# Tuning the mean nearest-neighbour distance of Na6ICl5 (Cmmm) by biaxial strain in the (001) plane

This search finds the biaxial strain in the (001) plane for which Na6ICl5 (Cmmm) reaches a mean nearest-neighbour distance of 2.8139 Å, with a tolerance of 0.0010 Å. Runs use PBEsol in VASP. Runs are possible only at 0, +0.5, +1 and +1.5 %.

Run 1 is at 0 %: 2.7959 Å. Stretching a crystal usually moves its atoms apart. As the value is too low, +1 % is the next setting to try. It gives 2.8143 Å. With this result inside the tolerance, the search ends. It took two runs.